Mean nearest-neighbour distance of HfTa3C4 (Pm-3m) as a function of pressure

The aim is to find the pressure at which HfTa3C4 (Pm-3m) has a mean nearest-neighbour distance of 2.2453 Å, within 0.0008 Å. The mean nearest-neighbour distance is calculated with r2SCAN in VASP. The available settings are limited to 0, 2.5, 5 and 7.5 GPa.

We start at 0 GPa, which gives 2.2515 Å. The value so far is too high. Since pressure usually brings the atoms closer together, the next setting is 5 GPa, which gives 2.2401 Å. A straight line through the last two runs reaches the target at about 2.7 GPa. The nearest available setting is 2.5 GPa, which gives 2.2457 Å. This meets the target of 2.2453 Å within the tolerance, and no further runs are needed.

Each run described above appears in the table below, in the order in which it was made.

| pressure (GPa) | mean nearest-neighbour distance (Å) |
|---|---|
| 0 | 2.2515 |
| 5 | 2.2401 |
| 2.5 | 2.2457 |